This search looks for the strain along [001] under uniaxial stress that gives LaPdRuSn2 (I-4m2) a density of states near the Fermi level of 0.77 states/eV per atom, with a tolerance of 0.01 states/eV per atom. All runs use PBEsol in SIESTA. The available settings are limited to -1.6, -0.8, 0, +0.8 and +1.6 %.

The search starts at -1.6 %, which gives 0.80 states/eV per atom. The starting setting lay at the limit of the range, and its value exceeded the target. All remaining candidates lay on one side of it. -0.8 % was tried next and gave 0.77 states/eV per atom. This meets the target of 0.77 states/eV per atom within the tolerance, and the search stops after two runs.